At what strain along [010] under uniaxial stress does the volume per atom of ZrP2 (Pnma) reach 16.510 Å³, to within 0.010 Å³? We answer this with calculations using MACE-MPA-0 in MACE 0.3.16. The settings at which a run can be made are 0, +1, +2 and +3 %, and none besides.

A first calculation at 0 % yields 16.226 Å³.

It is known that stretching a crystal usually gives it more volume. With the present result too low, that points us towards +1 %, and the calculation there gives 16.324 Å³.

The straight line through the last pair of points crosses the target at about +2.9 %, so the next run is at +3 %, the nearest setting. It yields 16.516 Å³.

The value is now close enough to 16.510 Å³, and no further runs are needed.